# Which pressure gives Ge (diamond) the elastic constant C11 we want

Using PBEsol in Quantum ESPRESSO 7.5, we look for the pressure at which Ge (diamond) reaches an elastic constant C11 of 125.80 GPa, allowing 1.00 GPa either way. The available settings are 0, 1, 2 and 4 GPa, and no others can be run.

Our first run is at 0 GPa, with a result of 115.24 GPa. The first run already used the setting at one end of the range, and the result came out too low. That leaves only the settings on one side, so the next run uses 2 GPa, which gives 125.96 GPa. This is close enough to the target of 125.80 GPa, which ends the search after two runs. For reference, interpolation between the runs gives about 1.97 GPa for exactly 125.80 GPa.